The question here is which strain along [11-20] under uniaxial stress sets the density of ZnHgS2 (P3m1) to 6.060 g/cm³, within 0.004 g/cm³, and we answer it with PET-OMat-S+D3(BJ) calculations in UPET. The available settings are -2, -1, 0, +1 and +2 %, and no others.

The search begins at +2 %, where the result is 6.043 g/cm³.

So far the result is too low, and stretching a crystal usually lowers its density. The search therefore continues with 0 % and obtains 6.084 g/cm³.

A straight line through the last two runs reaches the target at about +1.2 %. The nearest available setting is +1 %, and it gives 6.062 g/cm³.

This is close enough to the target of 6.060 g/cm³, which ends the search after three runs.